Which of 14 niobium-doped crystals has a change in volume per atom of 1.5 %, within 0.1 %? The change in volume per atom is calculated for one candidate at a time, with PBEsol in Quantum ESPRESSO.

Earlier calculations give the distance to the site's neighbours for every candidate, as shown in the table.

<table>
<tr><th>candidate</th><th>crystal structure</th><th>defect</th><th>mean distance to neighbours (Å)</th></tr>
<tr><td>TiMoN2</td><td>P6_3/mmc</td><td>Nb-doped, cell of 32 atoms</td><td>2.1496</td></tr>
<tr><td>CrCo2Si</td><td>Heusler</td><td>Nb-doped, cell of 32 atoms</td><td>2.4514</td></tr>
<tr><td>HfB2</td><td>P6/mmm</td><td>Nb-doped, cell of 24 atoms</td><td>2.4803</td></tr>
<tr><td>HfMo2</td><td>cubic Laves</td><td>Nb-doped, cell of 24 atoms</td><td>3.1282</td></tr>
<tr><td>TiMo7</td><td>Cmmm</td><td>Nb-doped, cell of 32 atoms</td><td>2.7181</td></tr>
<tr><td>TiVCN</td><td>R3m</td><td>Nb-doped, cell of 28 atoms</td><td>2.1431</td></tr>
<tr><td>Hf4N3</td><td>R3m</td><td>Nb-doped, cell of 28 atoms</td><td>2.1966</td></tr>
<tr><td>IrRuO4</td><td>Cmmm</td><td>Nb-doped, cell of 24 atoms</td><td>1.9801</td></tr>
<tr><td>HfWO5</td><td>Cc</td><td>Nb-doped, cell of 28 atoms</td><td>2.0155</td></tr>
<tr><td>Sr3ZrTi2O9</td><td>P-3m1</td><td>Nb-doped, cell of 45 atoms</td><td>1.9717</td></tr>
<tr><td>TiTaC2</td><td>R-3m</td><td>Nb-doped, cell of 28 atoms</td><td>2.2071</td></tr>
<tr><td>TaB2</td><td>P6/mmm</td><td>Nb-doped, cell of 24 atoms</td><td>2.4290</td></tr>
<tr><td>TiO2</td><td>Pnma</td><td>Nb-doped, cell of 24 atoms</td><td>1.9233</td></tr>
<tr><td>ReWO6</td><td>P4/mmm</td><td>Nb-doped, cell of 32 atoms</td><td>1.9527</td></tr>
</table>

For niobium-doped crystals, earlier results suggest that the distance to the site's neighbours and the change in volume per atom tend to move in opposite directions. Candidates with a larger distance to the site's neighbours are therefore expected to have a smaller change in volume per atom.

The search begins with Nb-doped HfWO5. Its change in volume per atom is 0.3 %. The result lies below the target. The next candidate therefore has a smaller distance to the site's neighbours: Nb-doped TiO2, at 1.9233 Å, which gives 2.8 %. A linear estimate from the last two results places the target near a distance to the site's neighbours of 1.9712 Å. The closest remaining candidate is Nb-doped Sr3ZrTi2O9 (1.9717 Å), which yields 1.2 %. This is too low, so a crystal with a smaller distance to the site's neighbours is tried next: Nb-doped ReWO6, whose distance to the site's neighbours is 1.9527 Å. It gives 1.5 %. This is the crystal that was sought, and no further candidates need to be checked.